Our aim was to identify, among 13 crystals of space group P-6m2, a crystal with a maximum zone-centre phonon frequency without LO shift of 634 cm⁻¹ to within 20 cm⁻¹. Each candidate's maximum zone-centre phonon frequency without LO shift was calculated in turn with PET-OMat-S in UPET 0.3.1.

The mean atomic mass of every candidate is already known and is listed in the table below.

```
candidate    mean atomic mass (u)
HfPd6Si3Ge3                    86
Nb2CrN3                        47
YRu3SiSn                       90
BaYSiH                         64
NbCo4W                         85
NiRh5                          96
Sc2GaBi3                      131
HfCrN2                         65
ZrRu6Si3Ge3                    77
Ga2Ag3Au3                     132
Ca2AgAuP2                      74
ZrAlInC                        61
TaRuN2                         78
```

Since earlier work on crystals of space group P-6m2 found that a higher mean atomic mass usually accompanies a lower maximum zone-centre phonon frequency without LO shift, the candidates were chosen with this in mind.

The first candidate was YRu3SiSn, whose maximum zone-centre phonon frequency without LO shift came out as 380 cm⁻¹. Since the value lay below the target, the next candidate was ZrAlInC, which has a lower mean atomic mass of 61 u, and its calculation returned 544 cm⁻¹. As that fell short of the target, Nb2CrN3 followed, a crystal with a lower mean atomic mass (47 u), and it gave 658 cm⁻¹. No crystal matching the target of 634 cm⁻¹ was found. According to the rule that steered the search and the values computed so far, the wanted crystal would have a mean atomic mass somewhere between 47 u and 61 u, and the untried candidates all lie outside this window. The result closest to it was Nb2CrN3's, at 658 cm⁻¹, after three runs in all.